Among 16 crystals of space group R-3m that contain nitrogen, a crystal with a density of 10.28 g/cm³, to within 0.20 g/cm³, was sought. Candidates were calculated one after another with PET-MAD-S 1.6, using UPET 0.3.1.

For all candidates, the mean atomic mass was available beforehand. The values are listed below.

\begin{tabular}{lr}
\hline
candidate & mean atomic mass (u) \\
\hline
Y2Sc2Al3N7 & 31.91 \\
Nb5CN4 & 53.26 \\
Hf5CN4 & 96.05 \\
YScGa2N4 & 41.17 \\
Y2Sc5N7 & 35.76 \\
Nb3N2 & 61.35 \\
Y4GaN5 & 49.54 \\
Li2Pd3SN8 & 34.09 \\
InAlN2 & 42.45 \\
Sc2AlInN4 & 35.97 \\
YGaN2 & 46.66 \\
ScTiN2 & 30.21 \\
CaGeN2 & 35.18 \\
Y4AlN5 & 45.26 \\
YScN2 & 40.47 \\
Pb2IN & 138.83 \\
\hline
\end{tabular}

Earlier results for crystals of space group R-3m that contain nitrogen showed that those with a higher mean atomic mass mostly had a higher density, and this guided the choice of candidates. The first candidate was Sc2AlInN4, whose density came out as 5.50 g/cm³. Being too low, the result led to the choice of Nb3N2, a crystal with a higher mean atomic mass of 61.35 u, which yielded 8.11 g/cm³. As the value fell short of the target, the next candidate was Hf5CN4, whose mean atomic mass was higher at 96.05 u. The result was 13.50 g/cm³. The search, which comprised three runs in total, did not produce the wanted crystal. Its guiding rule and the results obtained up to that point required a mean atomic mass from 61.35 u to 96.05 u, and no remaining candidate met this condition. The nearest result, 8.11 g/cm³, belonged to Nb3N2.